A search of crystals of two elements for a specified density

We search among 14 crystals of two elements for a crystal with a density of 2.039 g/cm³, within 0.300 g/cm³. We calculate the density for one candidate at a time with PBE in the unnamed code. For every candidate, the mean atomic mass is already known and appears in the table below.

| candidate | structure | mean atomic mass (u) |
|---|---|---|
| Sr3Os | I4/mmm | 113.3 |
| As3P | R3 | 63.9 |
| ZrSi2 | fluorite | 49.1 |
| CaTl2 | P4/nmm | 149.6 |
| Mg3O | Cu3Au type | 22.2 |
| Li2Sc | I4/mmm | 19.6 |
| CaB6 | Pm-3m | 15.0 |
| AgCl | R3m | 71.7 |
| KIr3 | Cu3Au type | 153.9 |
| InP | Cm | 72.9 |
| Mg5Te | R32 | 41.5 |
| Ca2H5 | F222 | 12.2 |
| MoTe5 | P-62m | 122.3 |
| AgI3 | P6_3/mmc | 122.1 |

Among crystals of two elements, earlier results indicate that the mean atomic mass and the density mostly rise together, with a higher mean atomic mass pointing to a higher density. This guides the search.

For InP, the first candidate, the calculation gives 4.575 g/cm³.

The result lies above the target, which points to Mg5Te with its lower mean atomic mass of 41.5 u. It yields 2.897 g/cm³.

A straight line through the last two results puts the target at a mean atomic mass of about 25.4 u. Of the remaining candidates, Mg3O comes closest (22.2 u) and gives 2.110 g/cm³.

This crystal fulfils the criterion, which concludes the search.